Which of 10 crystals with the rock-salt structure has a band gap of 3.78 eV, within 0.30 eV? We answer this by calculating one candidate at a time with PBE in Elk 10.4.9. Structural relaxation was done beforehand, with r2SCAN. Each candidate is listed below with its mean atomic mass, which is known in advance.

| candidate | mean atomic mass (u) |
|---|---|
| SrSe | 83.30 |
| ZrN | 52.62 |
| LiCl | 21.20 |
| CuBi | 136.26 |
| LiF | 12.97 |
| TaC | 96.48 |
| NaBr | 51.45 |
| MgS | 28.18 |
| CaO | 28.04 |
| MgO | 20.15 |

Among crystals with the rock-salt structure, a higher mean atomic mass mostly goes with a smaller band gap, as earlier results show. We use this to choose which candidate to calculate.

The first calculation, for LiCl, gives 6.45 eV. The value exceeds the target. A candidate with a higher mean atomic mass is ZrN (52.62 u), and its result is 0.00 eV. The last two results, on a straight line, point to a mean atomic mass of roughly 34.21 u. Among those left, MgS is closest (28.18 u). Result: 2.79 eV. The value falls short of the target. A candidate with a lower mean atomic mass is CaO (28.04 u), and its result is 3.66 eV. This crystal is therefore the one we were looking for, and the search ends after four runs.